The aim was to find the pressure that brings the lattice parameter b of Si4Sn3C (Pm) to 3.7018 Å, within 0.0020 Å. The calculations used PBEsol in VASP. Runs can be performed at 0, 0.5, 1 and 2 GPa, and at no other setting.

We started at 0 GPa and obtained 3.7212 Å. So far the result is too high. It is known that pressure usually shortens the lattice parameters. The search therefore moves to 0.5 GPa. There the value is 3.7120 Å.

A straight line through the last two runs reaches the target at about 1.05 GPa. The nearest available setting is 1 GPa, which gave 3.7028 Å. This meets the tolerance. In total, the search required three runs.